### Finding a crystal with a chosen electron affinity among single layers

Which of these 16 single layers has an electron affinity of 3.225 eV, within 0.070 eV? We calculate the electron affinity for one candidate at a time, using r2SCAN+D3(BJ)-ATM in the unnamed code. Here is the band gap for each candidate, as found in earlier calculations:

| candidate | band gap (eV) |
|---|---|
| WSeS | 1.841 |
| AlHS2 | 2.409 |
| BN | 5.230 |
| GeBiTe3 | 1.357 |
| ZrS3 | 1.512 |
| WMoSe4 | 1.592 |
| MoS2 | 1.750 |
| InSe | 2.030 |
| TiS3 | 0.529 |
| GaS | 2.814 |
| SnS2 | 1.969 |
| CaCdBr4 | 4.043 |
| CdMoTeO6 | 3.615 |
| MoSeS | 1.675 |
| Y2Te2Se | 1.338 |
| Sn2O3 | 2.418 |

We can use a trend seen in earlier results for single layers. Those with a larger band gap mostly have a smaller electron affinity, which tells us where to look. Our first candidate, WMoSe4, gives 3.842 eV. To bring the value down, we go to a crystal with a larger band gap: AlHS2, at 2.409 eV. This gives 3.224 eV. This is the one we were after, with the target of 3.225 eV met, and the search ends after two runs.